**Choosing the strain along [100] under uniaxial stress at which Si3Ge3N8 (Imm2) attains a required volume per atom**

At which strain along [100] under uniaxial stress does the volume per atom of Si3Ge3N8 (Imm2) reach 9.14 Å³, to within 0.01 Å³? Calculations with PBE in Quantum ESPRESSO are used to find out. Only the settings -4.5, -3, -1.5 and 0 % are available for calculation.

The search starts at −4.5 %. The result there is 9.05 Å³. The current value is too low. It is known that stretching a crystal usually gives it more volume, so the appropriate next step is −3 %, for which the value is 9.14 Å³. This is within the tolerance of the target, and the search is complete.